## Searching among crystals that contain arsenic for a prescribed maximum zone-centre phonon frequency without LO shift

Among 9 crystals that contain arsenic, we look for one whose maximum zone-centre phonon frequency without LO shift comes to 179.7 cm⁻¹ within 10.0 cm⁻¹, calculating the maximum zone-centre phonon frequency without LO shift with PET-MAD-S 1.6 in UPET for one candidate after another. For each of the candidates, the volume per atom has been determined in previous calculations. The values are as follows.

| candidate | structure | volume per atom (Å³) |
|---|---|---|
| Al7Sb5As2 | R3m | 27.599 |
| Na4NbSbAs4 | I222 | 27.943 |
| RbAsTe2 | P4/mbm | 36.751 |
| GaIn5As3N3 | Cm | 20.357 |
| Al2GaAs3 | P3m1 | 22.883 |
| B3As2P | Imm2 | 12.964 |
| CdHgAsBr | R3m | 31.516 |
| Li2CuAs | Heusler | 13.304 |
| SiSnPb2As4 | I-4 | 27.994 |

Earlier results for crystals that contain arsenic show that those with a larger volume per atom mostly have a lower maximum zone-centre phonon frequency without LO shift. This guides the choice among the candidates. We begin with SiSnPb2As4, for which the calculation gives 385.3 cm⁻¹. Being too high, this points towards a larger volume per atom. The candidate RbAsTe2, with a volume per atom of 36.751 Å³, gives 181.1 cm⁻¹. At 181.1 cm⁻¹, the result for RbAsTe2 falls within the tolerance, and no further candidates need to be calculated.